## Choosing the biaxial strain in its plane that gives MoS2 (single layer) a wanted band gap

The question is at which biaxial strain in its plane the band gap of MoS2 (single layer) reaches 1.84 eV, within 0.04 eV. Calculations with PBEsol in SIESTA answer it. We can run calculations at the following settings only: 0, +1, +2 and +4 %.

A first calculation at +2 % yields 1.39 eV. The result is below the target. A single run gives no direction. So a second run follows at 0 %, and it gives 1.81 eV. The result lies within the tolerance. The search took two runs in total.